Which of the crystals of two elements reaches the wanted maximum zone-centre phonon frequency without LO shift

Which of 11 crystals of two elements has a maximum zone-centre phonon frequency without LO shift of 167.76 cm⁻¹, within 20.00 cm⁻¹? The candidates were calculated one at a time with PBEsol in VASP to answer this. Previous calculations supply the mean nearest-neighbour distance for all candidates, listed in the table that follows.

\begin{tabular}{lrr}
\hline
candidate & structure & mean nearest-neighbour distance (Å) \\
\hline
In3Sn & I4/mmm & 3.28 \\
TiO2 & Pbcn & 1.87 \\
SiGe & Pm & 2.38 \\
VMn & CsCl type & 2.46 \\
TaGa & P4/mmm & 2.81 \\
MoGe & WC type & 2.56 \\
MgBr2 & rutile & 2.64 \\
WB & WC type & 2.27 \\
V2Al & I4/mmm & 2.55 \\
ZrSe & WC type & 2.72 \\
YAg2 & I4/mmm & 2.98 \\
\hline
\end{tabular}

Since earlier results for crystals of two elements mostly pair a larger mean nearest-neighbour distance with a lower maximum zone-centre phonon frequency without LO shift, candidates were chosen with this in mind. The search begins with MoGe, which gives a maximum zone-centre phonon frequency without LO shift of 307.18 cm⁻¹. Being too high, the result leads to ZrSe, a candidate with a larger mean nearest-neighbour distance of 2.72 Å. Its calculation gives 240.43 cm⁻¹. A linear estimate based on the last two results suggests a mean nearest-neighbour distance of about 2.89 Å. The nearest remaining candidate is TaGa, at 2.81 Å, with a result of 228.73 cm⁻¹. The two most recent results, joined by a straight line, point to a mean nearest-neighbour distance near 3.28 Å, and In3Sn, with 3.28 Å the closest of those left, gives 111.51 cm⁻¹. A straight line through the last two results puts the target at a mean nearest-neighbour distance of about 3.05 Å. Of the candidates left, YAg2 comes nearest, at 2.98 Å, and it gives 176.15 cm⁻¹. This is the crystal the search was looking for, so no further candidates were examined.